The task is to pick from 11 crystals of space group I-4 the one whose maximum zone-centre phonon frequency without LO shift comes within 20.00 cm⁻¹ of 749.36 cm⁻¹. Calculations with PET-OMAD-S in UPET 0.3.1 are run for one candidate at a time.

For each candidate, the mean nearest-neighbour distance has been calculated before, and we gather these values in the table below.

```
candidate   mean nearest-neighbour distance (Å)
VBi2SbO8                                 1.9131
LiIn2AgS4                                2.4449
CaMgW2S8                                 2.2978
LiIn2AgSe4                               2.5571
ZnCuAgGeS4                               2.2973
AlGaAg2S4                                2.3281
AlCdSbS4                                 2.3621
MgAu2SnS4                                2.4562
AlIn4P5                                  2.4555
CaMgW2O8                                 1.8913
GaAgSiSe4                                2.3567
```

Earlier results for crystals of space group I-4 show that mean nearest-neighbour distance and maximum zone-centre phonon frequency without LO shift mostly move in opposite directions, so that a larger mean nearest-neighbour distance tends to go with a smaller value of maximum zone-centre phonon frequency without LO shift. We use this to guide the choice among the candidates.

1. First we calculate CaMgW2O8 and obtain a maximum zone-centre phonon frequency without LO shift of 892.50 cm⁻¹.
2. The value lies above the target, so the next candidate should have a larger mean nearest-neighbour distance. We take VBi2SbO8, with 1.9131 Å, and obtain 757.15 cm⁻¹.

We have therefore found the crystal we were looking for, after two runs in total.